Screening of point defects in crystals that contain molybdenum for a wanted change in volume per atom

To identify which of 11 point defects in crystals that contain molybdenum reaches a change in volume per atom of 3.2 %, within 0.1 %, the candidates are calculated in turn with SevenNet-l3i5+D3(BJ) in SevenNet.

For each candidate, the distance to the site's neighbours from earlier calculations is shown in the table.

| candidate | crystal structure | defect | mean distance to neighbours (Å) |
|---|---|---|---|
| WMoSe2S2 | Pm | 25% N | 2.050 |
| W3MoTe2Se6 | P3m1 | As-doped, cell of 36 atoms | 2.543 |
| MoS2 | P6_3/mmc | Br-doped, +0.75% biaxial strain in the (0001) plane, cell of 24 atoms | 2.572 |
| WMo3Se4S4 | P3m1 | 25% As | 2.558 |
| Mo4TeS7 | Pm | 12.5% Re | 2.485 |
| WMoTeSe3 | P3m1 | Bi-doped, cell of 24 atoms | 2.811 |
| WMoSe4 | P-6m2 | As-doped, cell of 24 atoms | 2.528 |
| MoSnS4 | P-6m2 | Sb-doped, cell of 24 atoms | 2.573 |
| Mo2TeS3 | P3m1 | Bi-doped, cell of 24 atoms | 3.095 |
| WMoTe2S2 | P3m1 | Sb-doped, cell of 24 atoms | 2.751 |
| WMoTeS3 | P3m1 | As-doped, cell of 24 atoms | 2.565 |

For point defects in crystals that contain molybdenum, a larger distance to the site's neighbours has mostly been found together with a larger change in volume per atom. The next candidate is chosen on this basis.

1. The search starts with As-doped WMoSe4, giving -0.2 %.
2. The value lies below the target. The next candidate, Bi-doped WMoTeSe3, has a larger distance to the site's neighbours (2.811 Å) and yields 3.2 %.

The target is met by this crystal, so no further candidates are examined.